**Finding the biaxial strain in the (001) plane that gives FeCoNiPt (Pmmm) the wanted Fermi velocity**

Here we search for the biaxial strain in the (001) plane that gives FeCoNiPt (Pmmm) a Fermi velocity of 3.82 ×10⁵ m/s, within 0.02 ×10⁵ m/s. Each run is a calculation with PBE in GPAW. The available settings are -2, -1, 0, +1 and +2 %, and runs can only be done at these values.

The first run, at 0 %, gives 3.67 ×10⁵ m/s. Too low. To see which way the value moves, we need a second run, this time at +2 %. It gives 3.51 ×10⁵ m/s. If we draw a straight line through the last two results, it hits the target at about −1.9 %. We run the nearest available setting, −2 %, and get 3.83 ×10⁵ m/s. That is close enough to the target of 3.82 ×10⁵ m/s, so the search stops here after three runs.